The task is to find the biaxial strain in the (0001) plane giving YAuO2 (P6_3/mmc) a density of 8.002 g/cm³, to within 0.020 g/cm³. Runs are done with PBE in VASP. At present, runs can be done only at -1.5, 0, +1.5 and +3 %.

At 0 %, the first run gives 7.843 g/cm³.
It is known that stretching a crystal usually lowers its density. With the value too low, the next setting is -1.5 %, and it gives 8.004 g/cm³.
The target, 8.002 g/cm³, is met within tolerance. Search complete.
Between the runs, linear interpolation places exactly 8.002 g/cm³ at about -1.48 %.